Below, the biaxial strain in the (0001) plane is varied for Si3Ge2Sn2C3 (R3m) until its volume per atom lies within 0.03 Å³ of 17.36 Å³. The calculations were done in MACE with MACE-MPA-0. Calculations are available only at the following settings: 0, +0.8, +1.6 and +2.4 %.

Starting at 0 %, we obtain 17.18 Å³.

Given that the value is too low and that stretching a crystal usually gives it more volume, the appropriate next setting is +1.6 %. It yields 17.54 Å³.

From a linear estimate based on the last two runs, the target should lie at about +0.80 %. Running at +0.8 %, the closest available setting, gives 17.36 Å³.

That is close enough to the target of 17.36 Å³, and the search ends after three runs.